Calculations with HSE06 in the unnamed plane-wave code serve to establish the strain along [0001] under uniaxial stress at which MgCN2 (R-3m) attains a minimum direct gap of 5.869 eV, within 0.008 eV. The available runs are restricted to the settings -3, -2, -1 and 0 %.

The search starts at -2 %, where the result is 5.769 eV.

This is below the target, and a single run does not show in which direction to move. A second run is therefore made at -3 %. It gives 5.712 eV.

A linear estimate from the last two runs places the target near -0.2 %. The closest setting available, 0 %, yields 5.873 eV.

The value is within the tolerance of the target, so the search stops here, after three runs in total.